For BaTi2PbO6 (Amm2), the pressure is varied until the lattice parameter c equals 5.7180 Å within 0.0100 Å. Each run is an r2SCAN calculation in VASP. Runs are available only at the following settings: 0, 5, 10 and 20 GPa.

At 10 GPa, the first result is 5.5404 Å.

Pressure usually shortens the lattice parameters. With the value too low, this points to 0 GPa as the next setting. Result: 5.7241 Å.

The target of 5.7180 Å is met within tolerance, and the search stops here.